The in-plane stress of Li4NF (I4_1/a) should come to 1.694 GPa (tolerance 0.300 GPa). The biaxial strain in the (001) plane is varied, and each setting is calculated with PBEsol in VASP. Runs can be done only at -2.4, -1.2, +1.2 and +2.4 %.

Starting at +2.4 %, the calculation gives 2.919 GPa. More stretching needs more tensile stress. With the value too high, that points to +1.2 % as the next setting. Result: 1.526 GPa. That is within the tolerance of the target, so the search stops here. Between the runs, the exact value of 1.694 GPa would be hit at roughly +1.34 %.